The question is at which thickness of a film with (010) faces the ionisation energy of GaAlAs2 (Cm) reaches 5.15 eV, within 0.01 eV. I answered it with calculations using PBEsol in VASP. Keep in mind that calculations could only be done for 4, 6, 8 and 10.1 Å.

Starting at 4 Å, the result is 5.45 eV.
With the first run at the end of the range already too high, the search could only move one way. Running 6 Å gave 5.20 eV.
That moved the right way but not far enough, so the next run is at 8 Å, further on. It gives 5.19 eV.
Continuing in the same direction to 10.1 Å gives 5.15 eV.
That is within tolerance of the target, so the search stops here.